# Adjustment of shear strain between [1-100] and [11-20] to reach a target mean nearest-neighbour distance in GeTe (R3m)

The search concerns GeTe (R3m) and asks which shear strain between [1-100] and [11-20] brings its mean nearest-neighbour distance to 2.8238 Å, within 0.0010 Å. The answer is obtained from PBEsol calculations in GPAW. Calculations are available only at 0, +1.5, +3 and +4.5 %.

The first run, at 0 %, gives 2.8313 Å.

A value that is too high at the very edge of the range leaves only one direction open. Accordingly, +3 % is tried next, with a result of 2.8165 Å.

The last two results, joined by a straight line, point to about +1.5 %. The nearest available setting is used, at +1.5 %, and gives 2.8239 Å.

This satisfies the tolerance. The search therefore ends, having required three runs in total.